The aim is to find the thickness of a film with (11-20) faces at which InCuPI (R3m) has an ionisation energy of 5.20 eV, within 0.01 eV. The ionisation energy is calculated with LDA in VASP 6.6.1. Only the settings 6.2, 10.3, 14.5 and 18.6 Å are accessible to the calculations.

Starting point: 10.3 Å, with a result of 5.11 eV.

Below target. To find the direction, the next run is made at 6.2 Å, which gives 5.20 eV. That lies within the tolerance, so no further run is needed. Total: two runs.